### A target minimum direct gap among crystals that contain sulfur

Which of 13 crystals that contain sulfur has a minimum direct gap of 1.66 eV, within 0.06 eV? To find out, I calculated the minimum direct gap with PBEsol in VASP 6.6.1 for one candidate after another.

The table below gives the known mean atomic mass of every candidate.

```
candidate    structure  mean atomic mass (u)
Cd2Bi2S4IBr         Cm                 97.78
HfTiS4          P2_1/m                 59.10
Mg2Zn4Te3S3       P3m1                 65.76
Cd8Se7S             Pm                 92.76
NaYbS2            R-3m                 65.04
Na3PS4           I-43m                 28.52
Be4CdSe2S3         R3m                 40.26
K2HfSb2S6          P-3                 62.96
ZnCd2HgS4         P3m1                 77.38
Cd3TeS2          I-4m2                 88.16
Cu2GePbS4          I-4                 66.90
BaHfS3          I4/mcm                 82.40
Zn5SeS4           Imm2                 53.41
```

Earlier results show that, among crystals that contain sulfur, a higher mean atomic mass mostly goes with a smaller minimum direct gap. This guided which candidate I tried next.

The first candidate was Na3PS4. Its minimum direct gap came out as 2.14 eV.

The result was above the target, so the next run was Be4CdSe2S3, with its higher mean atomic mass of 40.26 u. It gave 2.06 eV.

Too high. I picked Zn5SeS4 next, with a higher mean atomic mass of 53.41 u, and obtained 1.76 eV.

The last two results place the target at a mean atomic mass of about 57.79 u on a straight line. Nearest among the remaining crystals is HfTiS4 (59.10 u), which gave 0.59 eV.

The search ended with no crystal found. From the rule I followed and the values collected so far, I expected the mean atomic mass of the wanted crystal to fall between 53.41 u and 59.10 u. No candidate left untried has a mean atomic mass in that interval. Of the crystals I did compute, Zn5SeS4 came closest, with 1.76 eV.